### Finding the biaxial strain in the (010) plane at which SiGe5N8 (Pm) reaches a target density

I looked for the biaxial strain in the (010) plane that brings the density of SiGe5N8 (Pm) to 5.26 g/cm³, within 0.01 g/cm³, using PET-OMAD-S+D3(BJ) in UPET 0.3.1 and trying one setting after another. Bear in mind that the calculations can be set up at -3, -2, -1 and 0 % and at no other settings.

I started at 0 % and got 5.03 g/cm³. The value so far was too low, and since stretching a crystal usually lowers its density, the next setting had to lie on the side that corrects this. I chose -1 %, which gave 5.10 g/cm³.

The last two runs, joined by a straight line, point to about -3.3 %. I ran the nearest setting available, -3 %, which came out at 5.26 g/cm³. Since this lies within the tolerance, the search was complete after three runs.

To keep things in one place, I have collected all of those runs below, in the order they were made.

```
strain (%)  density (g/cm³)
0                      5.03
-1                     5.10
-3                     5.26
```